We looked for the pressure that brings the lattice parameter a of CuI (zinc blende) to 5.898 Å, with a tolerance of 0.004 Å, using PBEsol in Quantum ESPRESSO 7.5. Only the settings 0, 0.5, 1 and 2 GPa were possible for the runs.

We started at 0 GPa and got 5.937 Å.

So far the value is too high. We know that pressure usually shortens the lattice parameters, so the next step was 0.5 GPa, which gave 5.918 Å.

Drawing a straight line through the last two results puts the target near 1.03 GPa, so we ran the closest available setting, 1 GPa, and got 5.900 Å.

We stopped here, since this result is within the tolerance. In total the search took three runs.

All of the runs described so far are summarised in the table below, in the order in which they were made.

```json
[
  {"pressure (GPa)": 0, "a (Å)": 5.937},
  {"pressure (GPa)": 0.5, "a (Å)": 5.918},
  {"pressure (GPa)": 1, "a (Å)": 5.900}
]
```